**Worked solution: matching the mean nearest-neighbour distance of Ni (fcc) by choice of share of Ni replaced by Ru**

The task is to find the share of Ni replaced by Ru that brings the mean nearest-neighbour distance of Ni (fcc) to 2.566 Å within 0.010 Å. I use PBEsol in VASP for each run. Runs are only possible at 0, 50, 75 and 100 %.

A first run at 0 % yields 2.448 Å. I began with the setting at the end of the range. The value there is too low, so the remaining candidates all lie on one side, and I continue with 75 %, which gives 2.617 Å. I draw a straight line through the last two results. It meets the target near 52 %, so I run at 50 %, the closest setting, and get 2.563 Å. The result lies within the tolerance, and I end the search.